# Target transverse strain for GdScO3 (Pnma): search over the strain along [100] under uniaxial stress

For GdScO3 (Pnma), the strain along [100] under uniaxial stress is to be found at which the transverse strain comes to 0.474 %, with a tolerance of 0.100 %. The runs are done with PET-OMat-S in UPET. Runs can be performed at the following settings only: -3, -1.5, +1.5 and +3 %.

The search is started at +3 %, where −0.943 % results. Because a crystal that is stretched in one direction usually shrinks across it, a value that is too low indicates on which side the next setting should lie. The setting −1.5 % was taken and yielded 0.502 %. Since the tolerance is satisfied, the search stops at this point, after two runs.